Share of Ca replaced by Mg required for a target lattice parameter a in Ca3WO6 (P2_1/c)

The question addressed is at which share of Ca replaced by Mg the lattice parameter a of Ca3WO6 (P2_1/c) comes to 5.102 Å, within 0.020 Å. It is answered with PBEsol calculations in VASP 6.6.1. Runs are possible only at the following settings: 0, 33.3, 66.7, 83.3 and 100 %.

The search is started at 33.3 %, where 5.390 Å is obtained. This is too high, and one run does not show which way to go, so a second run is made at 66.7 %. It gives 5.323 Å. The direction of the last step was correct, though not sufficient. At 83.3 %, further along, 5.219 Å is obtained. Since the target was approached but not reached, the next run is made further on, at 100 %, giving 5.100 Å. This lies within the tolerance of the target, and the search is stopped here. Exactly 5.102 Å is estimated, by interpolation, to be reached at about 99.7 %.